This section identifies which of 12 crystals that contain platinum reaches a density of 9.0 g/cm³ to within 0.2 g/cm³. Each candidate is calculated in turn with PBE in VASP 6.6.1. The candidates and their known mean atomic mass are as follows.

\begin{tabular}{lrr}
\hline
candidate & structure & mean atomic mass (u) \\
\hline
Ni2Pt2RuSi4 & P3m1 & 80.11 \\
PdPt5SiGe2 & Pm & 139.46 \\
Fe2Co2NiPt & P4/mmm & 80.55 \\
Fe4PdPt3 & Cmmm & 114.38 \\
PtOsO4 & Cmmm & 74.88 \\
Pt2Ir2SiGe3 & Pm & 127.57 \\
GdZnHgPt & F-43m & 154.57 \\
Al12CuPt3 & Im-3m & 60.79 \\
Ni3PtSi2Ge2 & P4mm & 71.57 \\
NiPtGe & P3m1 & 108.80 \\
Fe3Pt & P2/m & 90.65 \\
Ni3Pt5Si6Ge2 & Pm & 91.58 \\
\hline
\end{tabular}

For crystals that contain platinum, earlier results indicate that the density is mostly higher where the mean atomic mass is higher. This trend guides the search. We start with NiPtGe, which gives 12.3 g/cm³. Being above the target, the result calls for a lower mean atomic mass. The next candidate, Al12CuPt3 at 60.79 u, gives 6.6 g/cm³. A straight line through the two most recent results meets the target at a mean atomic mass near 81.00 u. The nearest remaining candidate, Fe2Co2NiPt with 80.55 u, gives 11.0 g/cm³. The linear estimate from the last two results places the target near a mean atomic mass of 71.57 u. The closest remaining candidate is Ni3PtSi2Ge2, at 71.57 u, which yields 8.9 g/cm³. The search is thus complete after four runs, with this crystal as the result.